This section looks for the biaxial strain in the (001) plane that gives NbAlPb2O6 (P4/mmm) a maximum zone-centre phonon frequency without LO shift of 719.68 cm⁻¹, within 3.00 cm⁻¹. All runs use PBE in VASP 6.6.1. Calculations are available only at -1, 0, +1 and +2 %.

At 0 %, the first run gives 681.82 cm⁻¹. This value is too low. One run does not show which way to go. A second run is therefore made at +2 %. It gives 718.98 cm⁻¹. The result matches the target of 719.68 cm⁻¹ within the tolerance. No further run is needed.